The biaxial strain in the (001) plane at which Pd3Sn (Cu3Au type) reaches a target density

Using PBEsol in the unnamed code, we determine the biaxial strain in the (001) plane at which Pd3Sn (Cu3Au type) attains a density of 11.78 g/cm³, to within 0.02 g/cm³. We compute this quantity only at -3, -2, -1 and 0 %.

A first calculation at 0 % gives 11.58 g/cm³. With the current value too low, we turn to −1 %, because stretching a crystal usually lowers its density. This run yields 11.68 g/cm³. A straight line through the last two runs reaches the target at about −2.0 %. The nearest available setting, −2 %, gives 11.79 g/cm³. We reach the target at −2 %, where the calculation gives 11.79 g/cm³.

The runs appear below in the sequence in which we performed them.

```
strain (%)  density (g/cm³)
0                     11.58
−1                    11.68
−2                    11.79
```